### Tuning the density of NbWO4 (Cmmm) by varying the strain along [100] under uniaxial stress

At which strain along [100] under uniaxial stress does the density of NbWO4 (Cmmm) reach 8.191 g/cm³, within 0.007 g/cm³? Answered by PBE calculations in VASP. Settings other than -2.4, -1.6, -0.8 and 0 % cannot be run.

At 0 % the result is 8.094 g/cm³. Stretching a crystal usually lowers its density. With the value too low, this points to −1.6 %, which gives 8.171 g/cm³.

Moving further the same way, to −2.4 %: 8.206 g/cm³. No match. The target of 8.191 g/cm³ sits between the results for the adjacent settings −2.4 % and −1.6 %, both outside tolerance. −2.4 % is closest with 8.206 g/cm³. A straight line between the two results meets the target at roughly −2.06 %.

The table lists each run in sequence.

| strain (%) | density (g/cm³) |
|---|---|
| 0 | 8.094 |
| −1.6 | 8.171 |
| −2.4 | 8.206 |